Which of the 9 crystals of three elements reaches a formation energy of -0.38 eV/atom, within 0.07 eV/atom, follows from calculations with SevenNet-0 in SevenNet, run for one candidate at a time. The table below lists the mean nearest-neighbour distance for each candidate, taken from earlier calculations.

```json
[
  {"candidate": "Si5Ge3Sn2 (Cm)", "mean nearest-neighbour distance (Å)": 2.45},
  {"candidate": "Zr4HfN5 (Immm)", "mean nearest-neighbour distance (Å)": 2.29},
  {"candidate": "YGaO3 (R3c)", "mean nearest-neighbour distance (Å)": 2.03},
  {"candidate": "ThRu2Ge2 (I4/mmm)", "mean nearest-neighbour distance (Å)": 2.63},
  {"candidate": "NbMnFe4 (P6_3mc)", "mean nearest-neighbour distance (Å)": 2.46},
  {"candidate": "MgCo2Si (Heusler)", "mean nearest-neighbour distance (Å)": 2.47},
  {"candidate": "In4Ni5Cu3 (P3m1)", "mean nearest-neighbour distance (Å)": 2.59},
  {"candidate": "CrFe2Si (Heusler)", "mean nearest-neighbour distance (Å)": 2.41},
  {"candidate": "MgSiN2 (R-3m)", "mean nearest-neighbour distance (Å)": 2.00}
]
```

Among crystals of three elements, a larger mean nearest-neighbour distance mostly goes with a higher formation energy, according to earlier results. The search uses this to choose candidates.

1. Starting with Si5Ge3Sn2, the search obtains 0.05 eV/atom.
2. That is too high, so the next candidate has a smaller mean nearest-neighbour distance: Zr4HfN5, with a mean nearest-neighbour distance of 2.29 Å. It gives -1.73 eV/atom.
3. By a linear estimate, the target corresponds to a mean nearest-neighbour distance of about 2.41 Å. Of the candidates left, CrFe2Si with 2.41 Å comes closest and returns -0.38 eV/atom.

The search ends here, after three runs, with this crystal as the answer.